Calculations with PBEsol in the unnamed code were used to find the pressure that brings the volume per atom of YNbO4 (P-4m2) to 11.150 Å³ within 0.020 Å³. Within this data set, the setting takes the values 0, 2, 4 and 6 GPa only.

The search starts at 4 GPa, with a result of 11.029 Å³.

It is known that pressure lowers the volume per atom. As the value so far is too low, the next run used 2 GPa and yielded 11.145 Å³.

With this result inside the tolerance, the search is complete. It required two runs.